Among 11 crystals that contain aluminium, the aim is a bulk modulus of 161.00 GPa (tolerance 4.00 GPa). Candidates are calculated one by one using PET-OMat-S in UPET. The candidates and their volume per atom, as obtained in earlier calculations, are:

| candidate | structure | volume per atom (Å³) |
|---|---|---|
| Al6As5P | P3m1 | 23.081 |
| Ti3Al8 | C2/m | 16.031 |
| Al2Ga3Sb3P2 | Cm | 25.992 |
| AlGaIn3As4P | Cm | 26.429 |
| Al3GaSbAs3 | Imm2 | 25.203 |
| Ti4Al3Si4Ge | C2 | 15.233 |
| AlGa7Ag4 | Amm2 | 20.057 |
| Cr4AlSnC2 | P-6m2 | 12.031 |
| Ti2AlMo | Heusler | 16.023 |
| Sr2VAlO6 | P4/mmm | 11.432 |
| TiTaAl4 | Amm2 | 16.031 |

Guided by earlier results for crystals that contain aluminium, in which the bulk modulus is mostly lower where the volume per atom is larger, the search proceeds accordingly.

For Ti2AlMo, the first candidate, the bulk modulus comes out as 147.40 GPa. Since the value lies below the target, we choose Ti4Al3Si4Ge, a crystal with a smaller volume per atom (15.233 Å³). It returns 117.47 GPa. The rule of thumb fails for Ti4Al3Si4Ge, whose result moved away from the target. The volume per atom alone does not decide the outcome. To raise the result, the search moves to a smaller volume per atom with Sr2VAlO6 (11.432 Å³), which gives 159.97 GPa. This crystal meets the target of 161.00 GPa within the tolerance, so the search stops here.